Which of 12 crystals of three elements has a mean nearest-neighbour distance of 2.093 Å, within 0.020 Å? I calculate the mean nearest-neighbour distance candidate by candidate with PBEsol in VASP 6.6.1. I use the known mean atomic mass of each candidate, given in this table:

| candidate | mean atomic mass (u) |
|---|---|
| HfSiGe2 (R3m) | 87.96 |
| TiZnPd2 (Heusler) | 81.52 |
| Ag3PSe4 (Pmn2_1) | 83.81 |
| Al3As2N (Cmc2_1) | 40.80 |
| MgCdS2 (P4/mmm) | 50.21 |
| Hf3CN2 (Immm) | 95.92 |
| Mg3CdO4 (P-4m2) | 31.17 |
| KZnAs (P6_3mc) | 59.80 |
| MgGaNi2 (Heusler) | 52.85 |
| Y5Ga2N7 (R3m) | 48.72 |
| Rh2WMo (P4/mmm) | 121.40 |
| MnCdTe2 (Pmmm) | 105.64 |

Guide for the search: among crystals of three elements, earlier results show that a higher mean atomic mass mostly comes with a larger mean nearest-neighbour distance.

My first calculation is for Mg3CdO4. It gives 2.006 Å.

Too low. The next candidate has a higher mean atomic mass: Al3As2N (40.80 u). The result is 2.100 Å.

With this crystal the target is met, and I end the search after two runs.